## A target density of states near the Fermi level among films with (001) faces that contain bismuth

Calculations with PBE in Quantum ESPRESSO are used to find which of 8 films with (001) faces that contain bismuth has a density of states near the Fermi level of 0.13 states/eV per atom, within 0.02 states/eV per atom. They are made for one candidate at a time. The table below lists the mean nearest-neighbour distance of each candidate, as known from earlier calculations.

```
candidate	crystal structure	film	mean nearest-neighbour distance (Å)
LuBi(001)	rock salt	12.4 Å	3.0714
Ga3In3Bi4P2(001)	–	15 Å, P at the surface	2.8939
Fe2CuAuBi2(001)	–	8 Å, Bi at the surface	2.6975
Ga3In3Bi4As2(001)	–	15 Å, As at the surface	2.9316
NiBi2(001)	C2/m	21.8 Å	2.6853
In2Ni3Bi2(001)	C2/m	5.2 Å	2.5766
YBi(001)	rock salt	12.7 Å	3.1221
PdBi2(001)	C2/m	22.4 Å	2.8569
```

In earlier results for films with (001) faces that contain bismuth, the crystals whose mean nearest-neighbour distance is larger mostly have a density of states near the Fermi level that is lower. This trend guides the choice.

First we calculate PdBi2(001), which gives 0.45 states/eV per atom.

The result lies above the target. We therefore turn to a crystal with a larger mean nearest-neighbour distance, namely LuBi(001) (3.0714 Å), and obtain 0.13 states/eV per atom.

Its result lies within the tolerance of the target, so this is the crystal sought, found after two runs.